Matching a wanted maximum zone-centre phonon frequency without LO shift within crystals that contain yttrium: a computational search

We search 13 crystals that contain yttrium for one with a maximum zone-centre phonon frequency without LO shift of 354.0 cm⁻¹ (to within 20.0 cm⁻¹), calculating candidates one by one with MACE-MPA-0+D3(BJ) in MACE. For all candidates, the mean atomic mass is known in advance:

```
candidate    structure  mean atomic mass (u)
YNbSi2O8         I-4m2                  30.5
Y7AlN8              Cm                  47.6
YSc2N3           P-3m1                  36.8
LaYScAlO6           R3                  39.6
Y6ZnSiN8            Pm                  46.2
Y2AlGaIn2N6         Pm                  49.0
YScAl2N4          R-3m                  30.5
Y2Sc2AlN5         R-3m                  36.5
Y2Bi2Te3Se3         Cm                 121.5
YTaO4           P2_1/c                  55.6
YScAlN3           P3m1                  33.8
Y4As2S3          P-6m2                  66.8
Y3NbO7            Pnma                  42.9
```

For crystals that contain yttrium, earlier results suggest that the maximum zone-centre phonon frequency without LO shift is mostly lower where the mean atomic mass is higher, and the search follows this trend.

The first result, for Y7AlN8, is 558.1 cm⁻¹.

The result is above the target. Next is Y4As2S3, with a higher mean atomic mass of 66.8 u, giving 355.9 cm⁻¹.

With this result the crystal meets the target of 354.0 cm⁻¹, and we stop after two runs.